We want to find the biaxial strain in the (0001) plane at which TiMoSe2S2 (P-6m2) has a density of 5.489 g/cm³, give or take 0.010 g/cm³. To find it, we run PBE+D3(BJ) calculations in GPAW. The available settings are limited to -3, -2, -1 and 0 %.

The first calculation is done at 0 %. It comes out at 5.335 g/cm³. Our current value is too low, and stretching a crystal usually lowers its density. The search therefore moves to -2 %, which gives 5.493 g/cm³.

The result falls within the tolerance, so the search is finished after two runs. By interpolation between the runs, the setting for exactly 5.489 g/cm³ is close to -1.95 %.